Adjusting pressure to set the change in volume per atom of LiCu4As2P (P4/mmm)

The question is at which pressure the change in volume per atom of LiCu4As2P (P4/mmm) equals -19.942 %, to within 0.700 %. It is answered by PBEsol calculations carried out in GPAW 26.7.0. Runs are available only at the following settings: 4, 8, 12 and 16 GPa.

Starting at 12 GPa, the result is -17.768 %. Result too high. To establish the direction, the next run is at 4 GPa: -6.359 %. The opposite direction is required. At 16 GPa, the value is -20.416 %. This value lies within the tolerance around the target of -19.942 %, so the search stops here. The exact target value of -19.942 % lies at about 15.28 GPa, according to interpolation between runs.